The aim was to find the biaxial strain in the (0001) plane that brings the volume per atom of Hf2NbMoN4 (P-6m2) to 10.62 Å³, within a tolerance of 0.01 Å³, on the basis of PBEsol calculations carried out in VASP. Runs can be carried out only at -0.5, 0, +0.5 and +1 %, with no intermediate settings.

We began at 0 %, which yields 10.69 Å³.
With the current value too high, the choice of the next setting follows from the fact that stretching a crystal usually gives it more volume. Accordingly, −0.5 % is calculated next and yields 10.62 Å³.
This value is within the tolerance, so the search ends after two runs.